At which biaxial strain in the (001) plane does the in-plane stress of ZrTiO4 (I-4m2) reach -3.235 GPa, within 0.600 GPa? This was determined by rigid-ion Morse calculations in LAMMPS. The available settings are limited to -1.6, -0.8, +0.8 and +1.6 %.

At +0.8 %, the initial calculation yields 3.219 GPa. So far the value is too high. It is known that more stretching needs more tensile stress. The search therefore continues with -1.6 %, and the result is -6.681 GPa. According to a straight line through the last two values, the target should be met at roughly -0.76 %. The run at -0.8 %, the nearest setting available, gives -3.268 GPa. This agrees with the target of -3.235 GPa within the tolerance, and the search ends after three runs.